The task here is to find the share of As replaced by Sb that brings the volume per atom of PbAs2O6 (P-31m) to 13.7 Å³, with a tolerance of 0.1 Å³. The answer comes from calculations with PBEsol using GPAW 26.7.0. Calculations are available only at the following settings: 0, 25, 50, 75 and 100 %.

A first run at 0 % yields 12.8 Å³.

Since the first run already sat at one end of the range of settings and its value was too low, the remaining candidates all lie on one side of it. Of these, 50 % comes next, and it gives 13.7 Å³.

With this, the target of 13.7 Å³ is met within the tolerance, and the search is complete.